Screening of crystals that contain boron for band gap

Calculations with vdW-DF-C09 in SIESTA, made for one candidate at a time, are used to identify which of 8 crystals that contain boron has a band gap of 0.468 eV, within 0.090 eV. Before these calculations, all structures had been relaxed using PBEsol. The mean atomic mass is already known for every candidate and is listed below.

| candidate | mean atomic mass (u) |
|---|---|
| Al2BAs3 (P3m1) | 48.26 |
| B2PN (I-42d) | 16.65 |
| Al2BN3 (P3m1) | 17.80 |
| Al2BP3 (P3m1) | 26.28 |
| ScAlB2N4 (R3m) | 18.70 |
| Al8BC5 (R-3m) | 20.48 |
| FeB4 (Pnnm) | 19.82 |
| Al2BSb3 (P3m1) | 71.68 |

For crystals that contain boron, earlier results indicate that the band gap is mostly smaller where the mean atomic mass is higher. This trend guides the choice.

Calculation begins with Al2BSb3, which gives 0.000 eV. Too low a result leads to Al2BAs3, a candidate with a lower mean atomic mass (48.26 u). The calculation gives 0.523 eV. That crystal meets the target of 0.468 eV, and the search stops here.